Target: an electron affinity of 4.605 eV, within 0.070 eV, among 8 films that contain titanium. Candidates are run one by one with PBE in CP2K 2026.2. Structures were relaxed beforehand with LDA.

Earlier calculations give the following band gap for the candidates.

```
candidate         crystal structure   film  band gap (eV)
MgTi2O5(001)                   Cmcm  9.9 Å           2.29
Cs2TiIBrCl4(100)               I4mm  3.7 Å           1.60
SrTiO3(100)                  I4/mcm  5.4 Å           3.28
ZrTi3O8(100)                   Cmmm  9.7 Å           1.60
TiO2(001)                  I4_1/amd  9.5 Å           1.51
TiZnMoO6(010)                    Cm  5.5 Å           2.13
TiSiO4(010)                    Cmmm  9.4 Å           0.58
HfTiO4(100)                 P-42_1m  7.0 Å           2.70
```

The choice is guided by earlier results for films that contain titanium: where the band gap is larger, the electron affinity is mostly smaller. First: MgTi2O5(001), with an electron affinity of 3.814 eV. Too low. Next comes Cs2TiIBrCl4(100), with a smaller band gap of 1.60 eV, giving 4.562 eV. This crystal is the one looked for, found after two runs.